Finding the biaxial strain in the (10-10) plane that gives GaInSbAs (R3m) a target volume per atom

At which biaxial strain in the (10-10) plane does the volume per atom of GaInSbAs (R3m) come to 28.881 Å³, within 0.050 Å³? We answer this with calculations using PBEsol in the unnamed plane-wave code. We restrict the calculations to the settings 0, +1, +2 and +3 %, since the setup admits no others.

We begin with a run at 0 %. It gives 28.561 Å³.

The current value is too low. Since stretching a crystal usually gives it more volume, the search moves to +1 %, which gives 28.882 Å³. That meets the tolerance, so no further run is needed.